What we set out to find was the pressure that brought the band gap of KLiTa2O6 (R32) to 3.379 eV within 0.005 eV, using LAK calculations in VASP 6.6.1. All the crystal structures had been relaxed beforehand with PBEsol, and those were the structures the calculations used. Only the settings 0, 1.5, 3 and 4.5 GPa are admissible for the calculations.

To begin with we ran at 0 GPa, and the result was 3.273 eV. That first run, at the outermost setting, gave a value that was too low. Nothing lay past it, so we went the other way to 3 GPa, and the result was 3.350 eV. From the last two runs, a linear estimate gave about 4.1 GPa. We could not run exactly there, so we took 4.5 GPa and got 3.382 eV. This was close enough to 3.379 eV, so no further runs were needed.